**MnS (R-3m): finding the biaxial strain in the (0001) plane that gives the wanted band gap**

At what biaxial strain in the (0001) plane does MnS (R-3m) get a band gap of 0.64 eV, within 0.02 eV? Calculations with LDA in CP2K 2026.2 answer that. Before these runs, all structures were relaxed with PBEsol. Settings other than 0, +1.2, +2.4 and +3.6 % could not be run, so only those values are covered.

First try: 0 %, which gives 0.54 eV. With the first run at the end of the range already too low, the search could only move one way. Running +2.4 % gave 0.75 eV.

The last two results, joined by a straight line, hit the target at roughly +1.1 %. So next is +1.2 %, giving 0.65 eV. With that, the target is met within tolerance and no further runs are needed.